Which of 11 crystals of four elements has a maximum zone-centre phonon frequency without LO shift of 223.27 cm⁻¹, within 30.00 cm⁻¹? Calculations with MACE-MPA-0 in MACE 0.3.16 are run for one candidate at a time. Previous calculations have determined the mean nearest-neighbour distance of all candidates. The table gives these results.

```
candidate    structure  mean nearest-neighbour distance (Å)
MnCrB7C             Pm                                1.772
Ta3NbN4O4           Cm                                1.964
Sr3Ta2SnO9      P4/mmm                                2.202
MnCoNiPt          Pmmm                                2.626
HfRh3Ir3As4       Amm2                                2.471
Ti2Mo2CN3         P3m1                                2.145
Sr2TiIrO6       P4/mmm                                2.136
TiTaNb2Ru4        Amm2                                2.681
V2AsPO8            I-4                                1.678
CoIrSiGe        Pmn2_1                                2.371
KMnCuCl6          P312                                2.454
```

Earlier work on crystals of four elements links the mean nearest-neighbour distance to the maximum zone-centre phonon frequency without LO shift inversely. Where the mean nearest-neighbour distance is larger, the maximum zone-centre phonon frequency without LO shift mostly falls. This guides the selection.

The calculation begins with Sr2TiIrO6 and yields 722.39 cm⁻¹.

This result is too high. A crystal with a larger mean nearest-neighbour distance is taken next. This is TiTaNb2Ru4, with a mean nearest-neighbour distance of 2.681 Å, and it gives 236.32 cm⁻¹.

This crystal is therefore the one sought, and the search ends.